**Data on VMoN2 (P-3m1): in-plane stress versus biaxial strain in the (0001) plane**

The search described below seeks the biaxial strain in the (0001) plane at which VMoN2 (P-3m1) has an in-plane stress of 7.09 GPa, within 2.00 GPa, with every run done with PBEsol in VASP. Runs are available at -2.4, -1.2, +1.2 and +2.4 % and at no other settings, which means the setting in question can only be one of these.

The initial run is made at -1.2 % and gives -9.42 GPa.

It is known that more stretching needs more tensile stress. With the current value too low, this pointed the search toward +1.2 %, and the run there gave 8.44 GPa. This satisfies the tolerance, and the search is complete.